Among 13 crystals of space group P4/mmm, we look for one with a density of 8.42 g/cm³ within 0.40 g/cm³. PET-OMat-S calculations in UPET handle one candidate after the other.

Below, we list the mean atomic mass that is already known for each candidate.

```
candidate	mean atomic mass (u)
CoRu	80.00
Ca4Mn2Al2O11	26.32
Cs2SnPbBr6	107.12
Al4CoNiIr2	76.25
CoW	121.39
Al3Ni2Pt	65.57
Fe2Ni2Pt5Si	123.26
CsLiCuF4	39.91
HfTiO4	48.39
CsRbSn2Cl6	66.85
ZrNbC2	52.04
Fe2NiIr	90.65
CdPb3Te4	155.55
```

This trend holds for crystals of space group P4/mmm in earlier results: as the mean atomic mass gets higher, the density mostly gets higher. It guides which candidate comes next. The search begins with Fe2Ni2Pt5Si, which gives 14.85 g/cm³. That is too high, so the next candidate has a lower mean atomic mass: Al3Ni2Pt, at 65.57 u. It gives 8.43 g/cm³. That matches the target of 8.42 g/cm³ within the tolerance, and the search ends after two runs.